For SnO2 (rutile), I want to know at which thickness of a film with (100) faces the mean nearest-neighbour distance equals 2.053 Å to within 0.001 Å. I run the chgnet package with CHGNet 0.3.0 at a series of settings to find out. Runs are possible only at 7.2, 9.7, 12.1 and 14.5 Å, so the answer has to come from these settings.

My first calculation was at 12.1 Å. The result is 2.065 Å.

The result lies above the target. To find out which way to go, I added a run at 9.7 Å, with a result of 2.059 Å.

The direction was right, but the step was too short. The next run, further on at 7.2 Å, gives 2.053 Å.

This is within the tolerance, so I stopped the search after three runs.